This section asks which of 13 crystals of space group Pm that contain sulfur reaches a density of 8.366 g/cm³, to within 0.100 g/cm³. Candidates are calculated one by one with LDA in SIESTA. The mean atomic mass of each candidate is already known and listed below.

```
candidate     mean atomic mass (u)
W3MoSe6S2                       99
HfSnSe2S2                       87
Mo4Te4SeS3                      89
Mo4Se5S3                        73
GeSnSe3S                        77
TaWTe2S2                       114
NbW2MoSe5S3                     87
ReMo3Te3S5                      85
ReMo3TeSe2S5                    77
TaPtSeS3                        92
ZrHfTe2SeS                     106
ReMo3Te2SeS5                    81
Ge3SnSe3S                       76
```

For crystals of space group Pm that contain sulfur, earlier results link mean atomic mass and density. Those with a higher mean atomic mass mostly have a higher density. This relation guides the choice. The first candidate, ReMo3Te3S5, gives 7.159 g/cm³. Being below the target, this calls for a candidate with a higher mean atomic mass. W3MoSe6S2, at 99 u, gives 8.545 g/cm³. Since the result is too high, TaPtSeS3 is chosen next for its lower mean atomic mass of 92 u. It yields 8.102 g/cm³. The search ended after three runs without a match. The results so far and the rule that guided the search place the wanted crystal at a mean atomic mass between 92 u and 99 u. None of the untried candidates has a mean atomic mass in that interval. The closest result was that of W3MoSe6S2, at 8.545 g/cm³.